**Looking among point defects in crystals that contain aluminium for a set maximum gap near the Fermi level**

One at a time, 16 point defects in crystals that contain aluminium are calculated with LDA in Quantum ESPRESSO until one has a maximum gap near the Fermi level of 3.3 eV, within 0.1 eV.

Earlier calculations give the distance to the site's neighbours of each candidate, as listed below.

| candidate | crystal structure | defect | mean distance to neighbours (Å) |
|---|---|---|---|
| Al2AsP | P-4m2 | S-doped, cell of 32 atoms | 2.4158 |
| AlCuSe2 | I-42d | Si-doped, cell of 32 atoms | 2.4383 |
| AlN | wurtzite | As-doped, cell of 36 atoms | 2.2419 |
| GaAl3N4 | P3m1 | O-doped, cell of 32 atoms | 1.9441 |
| ScAlInN3 | P3m1 | C-doped, cell of 24 atoms | 2.1667 |
| ScAlN2 | R3m | C-doped, cell of 28 atoms | 2.0671 |
| Al2GaN3 | P3m1 | 8.33% Sc | 2.0423 |
| AlGaIn2O6 | P-6m2 | Cl-doped, cell of 40 atoms | 2.2053 |
| Al3Ga3As5P | P3m1 | Te-doped, cell of 48 atoms | 2.6470 |
| YScAlN3 | P3m1 | Pb-doped, cell of 24 atoms | 2.4021 |
| Sc2AlInO6 | R3 | Ge-doped, cell of 40 atoms | 1.9243 |
| Sc2AlInN4 | P2/m | Ti-doped, −0.5% biaxial strain in the (001) plane, cell of 32 atoms | 2.0913 |
| Al5GaN6 | P31m | 6.67% Zn | 1.9760 |
| Sc2AlN3 | Cmcm | Zn-doped, cell of 24 atoms | 2.2400 |
| Al4Ga2As5P | P3m1 | Ge-doped, cell of 36 atoms | 2.4110 |
| GaAlN2 | P3m1 | 25% Sn | 2.1693 |

Earlier results suggest a rule for point defects in crystals that contain aluminium. Those with a larger distance to the site's neighbours mostly show a smaller maximum gap near the Fermi level, and the next candidate is picked accordingly.

Al5GaN6 with 6.67% Zn is calculated first and gives 3.6 eV. Above the target, so the search moves to a larger distance to the site's neighbours. Al2GaN3 with 8.33% Sc, with 2.0423 Å, gives 3.3 eV. This is the crystal in question, and the search ends.